The target is a volume per atom of 26.629 Å³ for SiGe3Sn2 (P3m1), to within 0.050 Å³. The setting varied is biaxial strain in the (0001) plane, and each run uses GFN1-xTB in tblite 0.8.0. Runs exist for -1.5, -0.75, 0, +0.75 and +1.5 % only.

Starting at 0 % yields 26.521 Å³. So far the result is too low, and stretching a crystal usually gives it more volume. The search therefore moves to +1.5 %, which gives 27.035 Å³. The target now lies between the results at 0 % and +1.5 %, so the next run is at +0.75 %, between them. It gives 26.786 Å³. Between 0 % and +0.75 %, which are neighbours among the available settings, the result passes through 26.629 Å³, yet neither run lands within the tolerance. The search ends with 0 % as the closest, at 26.521 Å³. Interpolating linearly gives about +0.31 %.